At which pressure does the density of Al4GeC2 (R3m) reach 3.46 g/cm³, within 0.01 g/cm³? Calculations with PBE in VASP answer this. Only 0, 2, 4 and 8 GPa are possible as settings for the runs.

At 0 GPa, the first value is 3.32 g/cm³.

The current result is too low, and pressure raises the density. The search therefore continues with 2 GPa, which gives 3.39 g/cm³.

A straight line through the last two runs reaches the target at about 4.0 GPa. The nearest available setting is 4 GPa, which gives 3.46 g/cm³.

This is within the tolerance, and the search ends after three runs.